### Dependence of the volume per atom of Cs2SnPbBr6 (Fm-3m) on strain along [001] under uniaxial stress

Calculations with MACE-MPA-0+D3(BJ) in MACE are used to find the strain along [001] under uniaxial stress at which Cs2SnPbBr6 (Fm-3m) has a volume per atom of 40.455 Å³, within 0.040 Å³. Calculations can be carried out at -0.8, 0, +0.8 and +1.6 % and at no other settings.

A first run is made at 0 % and gives 40.676 Å³. Because stretching a crystal usually gives it more volume, and the value so far is too high, the search was moved to -0.8 %. A value of 40.437 Å³ was found. The tolerance is met, and the search is concluded after two runs.